**Biaxial strain in the (0001) plane as a control of the minimum direct gap in HfSe2 (CdI2 type)**

This section locates, by HSE06@PBE calculations in GPAW 26.7.0, the biaxial strain in the (0001) plane for which the minimum direct gap of HfSe2 (CdI2 type) equals 2.033 eV within 0.010 eV. All structures used here were relaxed beforehand with PBE+D3(BJ). Calculations are available only at -1.5, -1, -0.5 and 0 %.

The calculation at 0 %, the starting point, gives 2.243 eV.

The first run sat at the edge of the available settings and exceeded the target. The search therefore moved inward to −0.5 %, where the result was 2.183 eV.

Drawing a straight line through the last two results gives about −1.75 % for the target. At −1.5 %, the nearest setting available, the result is 2.038 eV.

This value falls within the tolerance, and no further runs are needed.